At which pressure does the band gap of ZrCdBr2O2 (P4mm) come to 2.020 eV, to within 0.007 eV? We answer this question with r2SCAN+rVV10 calculations in the unnamed plane-wave code. Calculations are available only at the following settings: 0, 1, 2 and 4 GPa.

A first calculation at 0 GPa gives a value of 2.104 eV. The first run was made at the extreme setting, and the value obtained is too high. Only settings on one side remain, so 2 GPa is taken next. It gives 2.024 eV. This lies within the tolerance of the target, and the search ends here after two runs.